For Co2NiSn2S2 (C2/m), the strain along [001] under uniaxial stress that gives a volume per atom of 15.85 Å³, within 0.02 Å³, is sought with MACE-MPA-0 calculations in MACE. Available settings for runs: -1, 0, +1 and +2 %, and none in between.

A first calculation at −1 % yields 15.72 Å³. Because stretching a crystal usually gives it more volume, a value that is too low points to +1 %. That setting gives 15.88 Å³. The target lies between the results at −1 % and +1 %, so 0 % is next. It gives 15.80 Å³. The search ends without a match. The target of 15.85 Å³ falls between the results for 0 % and +1 %, both outside tolerance. +1 % comes closest with 15.88 Å³, and linear interpolation puts the target at about +0.6 %.